For La3Ti2N3O4 (I-4m2), we look for the biaxial strain in the (001) plane giving a volume per atom of 12.65 Å³, accepting results within 0.03 Å³. The calculations use PBEsol in VASP. Calculations can be carried out only at -4.5, -3, -1.5 and 0 %, so any answer is restricted to these settings.

At 0 %, the initial run yields 13.04 Å³. Because stretching a crystal usually gives it more volume and the current value is too high, the workflow selects -3 % as the next setting. It returns 12.65 Å³. With this value inside the tolerance, the workflow finishes.